Which share of Hf replaced by Sc gives HfB2 (P6/mmm) a longitudinal speed of sound of 7.28 km/s, within 0.20 km/s? Runs with PBEsol in VASP 6.6.1 settle it. Runs are possible only at the following settings: 0, 25, 50, 75 and 100 %.

A run at 75 % yields 9.51 km/s.

That is too high, and one run does not show which way to go. A second run at 25 % gives 7.88 km/s.

A linear estimate from the last two runs puts the target near 7 %. The closest setting, 0 %, gives 7.32 km/s.

That result is close enough to 7.28 km/s. The search stops after three runs.